Among 11 crystals that contain titanium, which has a formation energy of −3.2754 eV/atom, within 0.1000 eV/atom? To find out, we calculated the formation energy of one candidate at a time with LDA in Quantum ESPRESSO 7.5.

From earlier calculations, the mean nearest-neighbour distance of each candidate is known. We list these values here.

```
candidate           mean nearest-neighbour distance (Å)
TiWN (P31m)                                      2.0482
TiNiSi4 (P4/mmm)                                 2.3676
HfTiGe2O6 (Fm-3m)                                2.0886
ZrTiMo2N4 (Pmm2)                                 2.1261
ZrTiSiGe (Pm)                                    2.5528
Mg2TiO4 (spinel)                                 1.8913
TiNbV2N4 (P3m1)                                  1.9697
Sc2TiSiO7 (Cm)                                   1.7630
SrCaTi2O6 (P4/mmm)                               2.0737
Sr2TiPtO6 (I4/m)                                 2.0544
TiTaC2 (P4/mmm)                                  2.1679
```

Among crystals that contain titanium, a larger mean nearest-neighbour distance mostly goes with a higher formation energy, according to earlier results. This guides which candidate to try next.

We started with TiTaC2, which gives −0.8721 eV/atom. The value lies above the target. A crystal with a smaller mean nearest-neighbour distance is therefore next: Mg2TiO4, whose mean nearest-neighbour distance is 1.8913 Å. It gives −3.2509 eV/atom. This crystal is the one we were looking for, and the search ends here.